Target lattice parameter a of YTl (CsCl type) and the corresponding share of Tl replaced by Zn

This memo sets out a search for the share of Tl replaced by Zn giving YTl (CsCl type) a lattice parameter a of 5.029 Å within 0.020 Å, using PBEsol calculations in VASP. Only the settings 0, 33.3, 66.7 and 100 % are available for calculation.

The initial run was made at 100 % and gave 4.976 Å. Because the first setting was at the edge of the range and its value was too low, the remaining settings all lie in one direction. 33.3 % follows and returns 5.187 Å. The results at 33.3 % and 100 % straddle the target. A run at 66.7 %, in between, gives 5.086 Å. The target of 5.029 Å falls between the results for the neighbouring settings 66.7 % and 100 %. Neither is within tolerance, so the search closes with no setting found. The best available is 100 % at 4.976 Å, and a straight-line estimate puts the target near 84 %.